# Longitudinal speed of sound among crystals that contain silicon

Among 11 crystals that contain silicon, the target is a longitudinal speed of sound of 4.39 km/s to within 0.20 km/s. Calculations use PET-OMAD-S in UPET and treat one candidate at a time.

Values of volume per atom from earlier calculations are available for all candidates and are shown in the following table.

```
candidate      structure  volume per atom (Å³)
TiTa2Si6            C222                 14.15
Si4GeC3            P-43m                 12.65
ZrTi2NbSi8            Pm                 14.69
SiGeSnN4      I2_12_12_1                 11.84
SiGe3Sn2            P3m1                 26.00
LaSiGe          P6_3/mmc                 22.00
V3WSi2              Fmm2                 13.25
Zr3WSi5Ge3            P2                 15.93
Si5Ge2C            P-42m                 17.65
Zr2WMoSi4Ge4      Pmc2_1                 15.41
Sc2Si2O7            C2/m                 11.48
```

Within crystals that contain silicon, earlier results link a larger volume per atom to a lower longitudinal speed of sound in most cases. Candidates are chosen with this in mind. The first candidate is ZrTi2NbSi8, with a longitudinal speed of sound of 7.41 km/s. Too high. Next is LaSiGe, whose volume per atom is larger at 22.00 Å³. Result: 4.33 km/s. This is the crystal the search was looking for.